We're searching for the biaxial strain in the (001) plane that gives Ba2SnPbO6 (Fm-3m) a strain normal to the plane of 1.0 %, plus or minus 0.1 %, by running PBE in CP2K 2026.2 at several settings. We can only run the calculation at a fixed set of settings, namely -2, -1, +1 and +2 %.

At +1 %, the first calculation comes out at -0.5 %.

The value so far is too low. We know that a crystal that is stretched in a plane usually gets thinner across it, so the next setting should lie on the side that corrects this. That points to -2 %, which gives 1.0 %.

Since this is within the tolerance of the target value, there is no need for another run.